## Selecting among crystals of space group R3c that contain oxygen by lattice parameter a

The search covers 11 crystals of space group R3c that contain oxygen and stops at one whose lattice parameter a is 5.4406 Å, within 0.0300 Å. Calculations use PBE in Quantum ESPRESSO 7.5, one candidate per run.

Each candidate's mean atomic mass is available in advance and appears in the table below.

```
candidate	mean atomic mass (u)
TiInO3	42
RuBiO3	72
GaInO3	47
LiNbO3	30
ScBiO3	60
TiVO3	29
ZnSnO3	46
AgNbO3	50
TiAlO3	25
NaNbO3	33
ScCrO3	29
```

Among crystals of space group R3c that contain oxygen, a higher mean atomic mass mostly goes with a larger lattice parameter a, according to earlier results. This guides the choice of candidates. For LiNbO3, the first candidate, the result is 5.1894 Å. The result lies below the target. Next is TiInO3, whose mean atomic mass of 42 u is higher, and the calculation gives 5.4523 Å. With this value inside the tolerance, the crystal is the one sought, and the workflow finishes after two runs.